## Finding the biaxial strain in the (001) plane at which ZnCd2WN4 (Pc) reaches the wanted in-plane stress

Using r2SCAN in VASP, we search for the biaxial strain in the (001) plane at which the in-plane stress of ZnCd2WN4 (Pc) equals −1.9 GPa within 0.3 GPa. Runs are possible only at -1.5, -0.75, +0.75 and +1.5 %.

We start at +1.5 % and obtain 2.9 GPa. The value so far is too high. Since more stretching needs more tensile stress, the next run used +0.75 %, which gave 1.4 GPa. A straight line through the last two results meets the target at about −0.90 %, so we run at the nearest available setting, −0.75 %, and get −1.4 GPa. The last step went the right way but not far enough, so the next run is at −1.5 %, further on. It gives −2.8 GPa. Outcome: no suitable setting. The results for the neighbours −1.5 % and −0.75 % enclose −1.9 GPa, both outside the tolerance. −0.75 % is closest, giving −1.4 GPa. The line through both results meets the target at roughly −1.02 %.